### Screening crystals that contain germanium for a target band gap

Sought is the one among 13 crystals that contain germanium whose band gap equals 1.278 eV within 0.090 eV. Each candidate is calculated in turn with PBE using PySCF 2.15.1. For each candidate, the table gives the known mean atomic mass.

| candidate | mean atomic mass (u) |
|---|---|
| Si2Ge3Sn (I-4m2) | 65 |
| MoGePbO6 (P312) | 52 |
| Ge2Sn3C (P3m1) | 86 |
| WGe2 (I4/mmm) | 110 |
| Si3Ge7 (R3m) | 59 |
| SiGeN2O (P2_1) | 29 |
| SiGe (Cm) | 50 |
| Hf3GeO8 (Amm2) | 61 |
| Si9GeC2 (P3m1) | 29 |
| PdPtSiGe (Pmn2_1) | 101 |
| GeO2 (rutile) | 35 |
| Ge7Pb (P3m1) | 89 |
| W2MoSi4Ge2 (C2) | 80 |

For crystals that contain germanium, earlier results point to a trend: a higher mean atomic mass mostly comes with a smaller band gap. The choice of candidates follows it. For Ge2Sn3C, the first candidate, the result is 0.000 eV. With the value below the target, MoGePbO6 is tried next for its lower mean atomic mass of 52 u. The result is 0.646 eV. For GeO2, chosen for its lower mean atomic mass of 35 u after a result that was too low, the calculation gives 1.241 eV. With this crystal found, the search is complete after three runs.